# Which of the crystals that contain phosphorus reaches a wanted mean nearest-neighbour distance

Which of 12 crystals that contain phosphorus has a mean nearest-neighbour distance of 2.876 Å, within 0.020 Å? I calculate the mean nearest-neighbour distance with PBEsol+D3(BJ) in SIESTA 5.4.2, one candidate at a time. The table gives the known mean atomic mass of each candidate.

```
candidate,structure,mean atomic mass (u)
Al4SbAs2P,Amm2,51
Al5As2P3,I-4m2,38
KCd4P3,R-3m,73
AlGa2As2P,I-4m2,58
In5As2P3,I-4m2,82
K5AuAsP,P6_3mc,62
ZnGeP2,I-42d,50
Al3GaP4,P-43m,34
AlBSbP,P3m1,48
InP,zinc blende,73
In3BP4,P-43m,60
SrCa2P2O8,R-3m,28
```

I chose candidates with this in mind: among crystals that contain phosphorus, earlier results show that the mean nearest-neighbour distance is mostly larger where the mean atomic mass is higher.

For Al5As2P3, the first candidate, I get 2.390 Å. Too low, so next comes K5AuAsP with a higher mean atomic mass of 62 u, giving 2.888 Å. This crystal meets the target of 2.876 Å, which ends the search.